This page tracks a search for the biaxial strain in the (001) plane that brings the band gap of WMoO6 (P2_1/m) to 1.242 eV within 0.020 eV, with each run done in Quantum ESPRESSO 7.5 at the rev-vdW-DF2 level. Only the settings 0, +0.75, +1.5 and +2.25 % are available for runs, so the search is limited to these.

At 0 %, the first calculation yields 1.093 eV.

Since the extreme setting we began with gave a value that was too low, the search could only proceed in one direction. Running +0.75 % next gave 1.248 eV. This lies within the tolerance of the target, so the search ends here, after two runs.